I have 9 crystals of three elements to choose from, and I want one with a transverse speed of sound of 2.2 km/s within 0.1 km/s. I compute the transverse speed of sound for one candidate at a time, with PBEsol in VASP. Here are the known values of the mean nearest-neighbour distance for the candidates, taken from earlier calculations.

```
candidate          mean nearest-neighbour distance (Å)
LaGa3Rh (I4mm)                                   2.599
Ca3ZnS4 (Pm-3m)                                  2.759
Zr2Hf3N5 (I4/mmm)                                2.238
KZnSb (P6_3/mmc)                                 2.960
NbVC2 (P4/mmm)                                   2.148
Mg2TeSe (Cm)                                     2.632
ScGaO3 (R32)                                     1.994
AlInS3 (R3c)                                     2.420
Zr2CN (Pmmm)                                     2.287
```

Earlier results for crystals of three elements indicate that the transverse speed of sound tends to be lower when the mean nearest-neighbour distance is larger, so I chose candidates with this in mind. Starting with ScGaO3, I get 4.1 km/s for the transverse speed of sound. The value is above the target. I therefore chose AlInS3, with its larger mean nearest-neighbour distance of 2.420 Å, and got 3.1 km/s. Drawing a straight line through the two latest results suggests a mean nearest-neighbour distance of roughly 2.803 Å. The closest remaining crystal is Ca3ZnS4, at 2.759 Å, which yields 3.6 km/s. For Ca3ZnS4 the value moved the wrong way, contrary to what the rule of thumb suggests. So the mean nearest-neighbour distance does not decide everything, and I carry on. Since the result is too high, I moved to KZnSb, whose mean nearest-neighbour distance is larger at 2.960 Å. The result is 2.2 km/s. This crystal meets the target of 2.2 km/s, and I stopped the search here.